This section finds the biaxial strain in the (001) plane that gives NbNO (P2_1/c) a minimum direct gap of 2.017 eV, within 0.009 eV. All runs used r2SCAN+rVV10 as implemented in VASP 6.6.1. The structures used here had been relaxed with PBEsol. Only -1.5, 0, +1.5 and +3 % are available as settings for the runs.

At 0 %, the result is 2.070 eV. Since the result is too high, we tried −1.5 % to see the trend. It gives 2.111 eV. The linear estimate is +1.9 %. The nearest setting we can use is +1.5 %. It gives 2.015 eV. The result is close enough to 2.017 eV, so no further runs were needed.